Screening crystals of two elements for a set value of density

This search runs through 11 crystals of two elements to find a density of 3.00 g/cm³, allowing 0.50 g/cm³. Calculations with PBEsol in Quantum ESPRESSO are done for one crystal at a time. Listed below is the mean atomic mass, already available, for each candidate.

| candidate | structure | mean atomic mass (u) |
|---|---|---|
| FeNi3 | I4/mmm | 58 |
| YN | P4/nmm | 51 |
| YIn | CsCl type | 102 |
| W3O | P-31c | 142 |
| Ta2C | P-31m | 125 |
| Mn5Se8 | C2/m | 70 |
| VS2 | Pbcn | 38 |
| NiPd3 | Cu3Au type | 94 |
| V3Al | Fm-3m | 45 |
| ScNb3 | P2/m | 81 |
| CaMg2 | P6_3/mmc | 30 |

Earlier results for crystals of two elements show that those with a higher mean atomic mass mostly have a higher density. This guides the choice.

1. The calculation for Mn5Se8, the first candidate, yields 6.50 g/cm³.
2. To bring the value down, a candidate with a lower mean atomic mass is taken: V3Al, at 45 u. The result is 5.56 g/cm³.
3. Since the value is too high, the search moves to a lower mean atomic mass. CaMg2, with 30 u, gives 1.78 g/cm³.
4. Joining the last two results by a straight line gives a mean atomic mass of about 35 u for the target. VS2, whose mean atomic mass is 38 u, is the nearest remaining choice and gives 4.04 g/cm³.

The search ends without a match. From the results so far and the rule guiding the search, the wanted crystal should have a mean atomic mass between 30 u and 38 u. None of the untried candidates falls in that interval. The closest result was that of VS2, at 4.04 g/cm³.